The elastic constant C13 should be 44 GPa, within 3 GPa. Candidates: 11 crystals that contain magnesium, calculated in turn with SevenNet-l3i5 in SevenNet.

Earlier calculations give the formation energy of each candidate:

| candidate | structure | formation energy (eV/atom) |
|---|---|---|
| MgInHC | P4/mmm | 0.5253 |
| MgGaInO4 | R3m | -2.0067 |
| Mg3Ag2P2Te | P4/mmm | -0.3220 |
| MgZnSn2O6 | R3 | -1.7959 |
| MgSiAs2 | I-42d | -0.3142 |
| MgGeN2 | R-3m | -0.3673 |
| CaMg2Bi2 | P-3m1 | -0.5211 |
| Mg2ZnCdO4 | R3m | -1.9005 |
| Mg3In2O5F2 | I4/mmm | -1.9325 |
| Mg3Zn4CdO8 | R-3m | -1.7491 |
| MgTiN2 | P6_3/mmc | -1.1946 |

The choice of candidates follows a trend seen earlier for crystals that contain magnesium. Those with a higher formation energy mostly have a lower elastic constant C13. MgGaInO4 is calculated first and gives 102 GPa. Above target. Next is Mg3Ag2P2Te, with a higher formation energy of -0.3220 eV/atom: 44 GPa. This crystal meets the target within the tolerance. The search stops here.